Using CP2K with LDA, we determined which shear strain between [110] and [001] brings the mean nearest-neighbour distance of BN (zinc blende) to 1.537 Å, allowing a deviation of 0.001 Å. Runs are available at 0, +0.75, +1.5 and +2.25 % and at no other settings.

A calculation at 0 % gives a value of 1.552 Å. Since the first run was made at an extreme setting and the value obtained was too high, the remaining settings all lie on one side. Of these, +0.75 % is the next, and it gives 1.547 Å.

From the last two runs, a linear estimate puts the target at approximately +2.25 %. At +2.25 %, the closest available setting, the value is 1.537 Å. This lies within the tolerance, and the search ends here.

The table below lists all the calculations described above in the order in which they were carried out.

| strain (%) | mean nearest-neighbour distance (Å) |
|---|---|
| 0 | 1.552 |
| 0.75 | 1.547 |
| 2.25 | 1.537 |